For GaAsP2Se6 (P2_1), I'm looking for the biaxial strain in the (100) plane that gives a band gap of 0.44 eV ± 0.01 eV, using PBE in Quantum ESPRESSO. Structures: relaxed earlier with PBEsol, then used as they were. Calculations were possible at -2, -1, 0, +1 and +2 %, and at no other settings.

Starting at -1 % gives 0.41 eV. The value is below the target, but one run says nothing about the slope. A second run at -2 % gives 0.37 eV. Drawing a straight line through the last two results puts the target near -0.2 %. I ran the nearest setting, 0 %, and got 0.46 eV. Neither -1 % nor 0 % gets within the tolerance, although the target of 0.44 eV lies between their results and the two settings are neighbours. Closest result: 0.46 eV, from 0 %. By linear interpolation the target corresponds to about -0.4 %.